Screening of crystals of two elements for a prescribed mean nearest-neighbour distance

Target: mean nearest-neighbour distance of 2.46 Å, tolerance 0.01 Å. Candidates: 12 crystals of two elements. Method: SevenNet-0. Program: SevenNet. Calculations are made one candidate at a time. Each candidate is listed with its mean atomic mass, which does not need to be calculated.

```
candidate         mean atomic mass (u)
SiSn (P3m1)                         73
Sn6O (P-31m)                       104
LaGa2 (P6/mmm)                      93
CO2 (P6_322)                        15
V3Ga (Pm-3n)                        56
GeSn (P-3m1)                        96
AlRh (CsCl type)                    65
Co5Ir (Amm2)                        81
La2Sb (I4/mmm)                     133
FePd (WC type)                      81
NbS2 (rutile)                       52
CoPd (P-3m1)                        83
```

Among crystals of two elements, a higher mean atomic mass has mostly gone with a larger mean nearest-neighbour distance in earlier results. The next candidate is chosen on this basis.

Candidate 1: LaGa2. Calculated mean nearest-neighbour distance: 2.78 Å. Above target. Selecting a lower mean atomic mass: SiSn, mean atomic mass 73 u, result 2.56 Å. A straight line through the last two results puts the target at a mean atomic mass of about 64 u. Of the remaining candidates, AlRh (65 u) comes nearest. It gives 2.60 Å. The outcome for AlRh does not follow the rule of thumb, so mean atomic mass cannot be the only relevant quantity. The search continues with the remaining candidates. To lower the result, V3Ga is chosen, whose mean atomic mass is lower (56 u). Its value is 2.46 Å. This crystal meets the criterion, which concludes the search.